The question here is at which pressure the lattice parameter b of AgIrW2 (Pmm2) reaches 4.45 Å, within 0.01 Å. We answer it with optB86b-vdW calculations in VASP. We were able to run the calculations at 0, 3, 6 and 12 GPa, and at no other settings.

Starting at 0 GPa, we obtain 4.51 Å. Because pressure usually shortens the lattice parameters, a result that is too high tells us which side of the range to try next. We therefore choose 3 GPa and obtain 4.50 Å.

The last step went the right way but not far enough, so the next run is at 6 GPa, further on. It gives 4.48 Å. A straight line through the last two runs reaches the target at about 10.5 GPa. The nearest available setting is 12 GPa, which gives 4.46 Å. This is within the tolerance of the target, so the search ends here.